### Share of Si replaced by Sn as a means to set the Debye temperature of SiGe (zinc blende)

This search seeks the share of Si replaced by Sn at which the Debye temperature of SiGe (zinc blende) equals 270.17 K within 10.00 K, computed with r2SCAN in the unnamed code. The accessible settings are restricted to 0, 25, 50, 75 and 100 %.

We begin at 0 % and obtain 478.15 K. The opening run at an extreme setting came out too high, which leaves settings on one side only. At 50 %, the value is 349.83 K. A linear estimate from the last two runs points to about 81 %. We run the nearest setting, 75 %, and obtain 307.71 K. The linear estimate is about 97 %. Its nearest available setting, 100 %, returns 275.20 K. This is within tolerance of the target, and no further runs are needed.